Finding the biaxial strain in the (0001) plane at which SiC (P3m1) attains a chosen volume per atom

I sought the biaxial strain in the (0001) plane at which the volume per atom of SiC (P3m1) reaches 9.550 Å³ within 0.020 Å³, using Tersoff calculations in LAMMPS. Calculations can be carried out only at the following settings: -2.4, -1.2, 0, +1.2 and +2.4 %.

The initial calculation at +2.4 % resulted in 10.190 Å³.
It is known that stretching a crystal usually gives it more volume. As my value so far was too high, I moved to +1.2 %, where the calculation gave 9.993 Å³.
A linear estimate from the last two runs places the target near -1.5 %. I therefore ran at -1.2 %, the closest setting available, and obtained 9.613 Å³.
Since the change was in the right direction but too small, I pushed further, to -2.4 %, and found 9.559 Å³.
This lies within the tolerance around the target of 9.550 Å³, so I ended the search after four runs.